The aim is to find, among 10 crystals of space group Pm that contain oxygen, one with an effective electron mass of 0.48 mₑ to within 0.03 mₑ. Each candidate was calculated in turn with r2SCAN in VASP 6.6.1. From earlier calculations, the candidates have the following band gaps:

| candidate | band gap (eV) |
|---|---|
| MgCdO2 | 1.08 |
| YInO3 | 2.57 |
| NaLiSc2Hf4O12 | 4.62 |
| HfMoO5 | 1.28 |
| Sc3InO6 | 3.31 |
| Zr3Si4SnS2O14 | 2.34 |
| ZrHfSnPb3O9 | 3.24 |
| TiSn2Pb3O9 | 2.38 |
| Mg2Zn3Cd3O8 | 0.98 |
| K8SiSn3O12 | 2.96 |

The choice is guided by earlier results for crystals of space group Pm that contain oxygen: in these, a larger band gap usually comes with a larger effective electron mass.

The search starts with YInO3, giving 0.35 mₑ.

Below the target, hence a larger band gap: K8SiSn3O12, with 2.96 eV, gives 0.46 mₑ.

This is the crystal sought, so the search ends here.